At which biaxial strain in the (001) plane does the phonon-limited electron mobility at 300 K normal to the strained plane of ZnTe (zinc blende) come to 1489.4 cm²/(V s), within 5.0 cm²/(V s)? This was determined from PBEsol calculations in Quantum ESPRESSO 7.5. For the mobility, the bands were fitted to HSE06 in VASP, and the electron–phonon couplings come from a GGA in Quantum ESPRESSO. Only the settings -3.6, -2.4, -1.2 and 0 % are accessible in the present set of runs.

At 0 %, the initial calculation yields 1419.3 cm²/(V s). -2.4 % was tried next, because the first run, made at the end of the range of settings, gave a value that was too low and left candidates on one side only. It gave 1491.8 cm²/(V s). No further settings were tried, as this value falls within the tolerance. The search thus required two runs. Between the runs, interpolation places 1489.4 cm²/(V s) at about -2.32 %.